Screening crystals that contain tantalum for a target mean nearest-neighbour distance

The mean nearest-neighbour distance of 9 crystals that contain tantalum is calculated one by one with optB88-vdW (CP2K 2026.2) until one reaches 2.215 Å within 0.030 Å. Candidates with their known mean atomic mass:

```
candidate      structure  mean atomic mass (u)
Ta2W3Mo             Cmm2                168.23
TaSnS4              P2/m                 71.32
TaSi2C3               Cm                 45.53
Sr2Ta2GaIr4         C2/m                152.86
TaZn2        cubic Laves                103.90
TaNb5              F-43m                107.58
TaNb3              Fm-3m                114.92
TaNb2N3             Immm                 68.13
Ta3Nb2Si5           Immm                 86.91
```

Guide for the search: in earlier results for crystals that contain tantalum, mean nearest-neighbour distance mostly rises with mean atomic mass, a higher mean atomic mass going with a larger mean nearest-neighbour distance. The first candidate, TaNb5, gives 2.875 Å. Above target. The next candidate, TaSi2C3, has a lower mean atomic mass of 45.53 u and returns 1.803 Å. A line through the last two points gives mean atomic mass near 69.38 u. TaNb2N3, at 68.13 u, is nearest. Result 2.176 Å. Linear estimate puts the mean atomic mass at about 70.49 u, so TaSnS4 (71.32 u) is next. It gives 2.500 Å. Search closed without a match. From the results so far and the rule guiding the search, the wanted crystal should have a mean atomic mass between 68.13 u and 71.32 u. None of the untried candidates falls in that range. Closest result: TaNb2N3, at 2.176 Å. Stopped after four runs.